**Searching among crystals that contain silver for a given elastic constant C12**

Among 11 crystals that contain silver, the search is for a crystal with an elastic constant C12 of 46.17 GPa, within 3.00 GPa, and the candidates are taken one by one and calculated with PET-MAD-S 1.6 using UPET 0.3.1. The formation energy of each candidate, known from earlier calculations, is listed in the following table.

```
candidate,structure,formation energy (eV/atom)
Cu2AgSn,Heusler,0.09
Cu2AgAu,I4/mmm,0.02
CuAg3I4,P-43m,-0.39
BaAg4SbP,R3m,-0.36
MgAgF3,cubic perovskite,-2.78
BaIn2AgIr,I4mm,-0.34
Ag3SCl,R3,-0.32
Ag3Bi2PSe6,P-3m1,-0.17
Nb2CuAg,P4mm,0.16
CuAg2Sn,P3m1,0.21
TiAg4Se4,I-42m,-0.49
```

For crystals that contain silver, earlier results indicate that a higher formation energy mostly comes with a higher elastic constant C12. This relation is used to direct the search. The search opens with Ag3SCl, for which the elastic constant C12 comes to 38.17 GPa. With the value too low, the next choice is Ag3Bi2PSe6, which has a higher formation energy of −0.17 eV/atom and gives 44.52 GPa. This crystal thus meets the target of 46.17 GPa, which concludes the search.